Progress on adjusting pressure to bring the lattice parameter a of AlGaInN3 (P3m1) to a target value

We want to find the pressure at which the lattice parameter a of AlGaInN3 (P3m1) comes to 3.2560 Å, to within 0.0020 Å, using PET-OMat-S calculations in UPET 0.3.1. Only the settings 0, 1.5, 3 and 6 GPa are available for runs.

Our first calculation was done at 0 GPa. It gives 3.2992 Å. Our current value was too high. Physics helps here: pressure usually shortens the lattice parameters. That fixes the side of the next setting, 1.5 GPa, and the run there gave 3.2880 Å. Drawing a straight line through the last two results puts the target at roughly 5.8 GPa. The next run was therefore at 6 GPa, the nearest available setting, and gives 3.2573 Å. That meets the target of 3.2560 Å within the tolerance, which ends the search after three runs.